Tuning the volume per atom of GePb2C (R3m) by strain along [0001] under uniaxial stress

We seek the strain along [0001] under uniaxial stress that brings the volume per atom of GePb2C (R3m) to 25.213 Å³. The tolerance is 0.020 Å³. Calculations use r2SCAN in VASP. Calculations are available only at -1.5, -0.75, 0, +0.75 and +1.5 %.

The search begins at +0.75 %, with a result of 25.293 Å³. The value so far is too high. Since stretching a crystal usually gives it more volume, the next run uses -0.75 %. It gives 25.110 Å³. The last two runs suggest, by a straight line, about +0.09 %. The closest setting we can use is 0 %. It yields 25.201 Å³. The tolerance is met, and the search ends here.